Finding the biaxial strain in the (10-10) plane that gives CrRe2 (P-3m1) a chosen density

Calculations with PET-MAD-S 1.6, run in UPET, can tell us at which biaxial strain in the (10-10) plane the density of CrRe2 (P-3m1) comes to 16.738 g/cm³, within a tolerance of 0.030 g/cm³. The calculations can only be carried out at a fixed set of settings, namely -2.4, -1.2, 0 and +1.2 %.

Starting at 0 %, the calculation returns 16.960 g/cm³. It is known that stretching a crystal usually lowers its density. Because the result obtained so far is too high, the next run uses +1.2 %, and it yields 16.753 g/cm³. This result is within the tolerance, which brings the search to an end.